### Screening crystals that contain rhodium for a target density

Which of 10 crystals that contain rhodium has a density of 11.932 g/cm³, to within 0.200 g/cm³? We calculate the density with SevenNet-l3i5 in SevenNet 0.13.0, one candidate at a time.

Each candidate's mean atomic mass is already available. The table below collects these values.

| candidate | structure | mean atomic mass (u) |
|---|---|---|
| TaCo2Rh | P4/mmm | 100.43 |
| Ti2Al5Cu2Rh5 | P4mm | 62.31 |
| Co2Rh3Ru | C2/m | 87.94 |
| Rh3W | P6_3/mmc | 123.14 |
| Al4Co2RhRu | I4/mmm | 53.72 |
| LuRh3B | Pm-3m | 98.90 |
| CoRh | Fd-3m | 80.92 |
| RhRu5 | P-3m1 | 101.38 |
| RhRu2 | Immm | 101.68 |
| Fe3Rh3SiGe2 | P-6 | 72.18 |

A useful guide comes from earlier results for crystals that contain rhodium. Those with a higher mean atomic mass mostly have a higher density, so we pick candidates with this in mind.

The search opens with LuRh3B. Its density is 11.261 g/cm³. This is too low, so we turn to a crystal with a higher mean atomic mass: RhRu2, whose mean atomic mass is 101.68 u. It gives 12.052 g/cm³. That is close enough to the target of 11.932 g/cm³, so this crystal is our answer.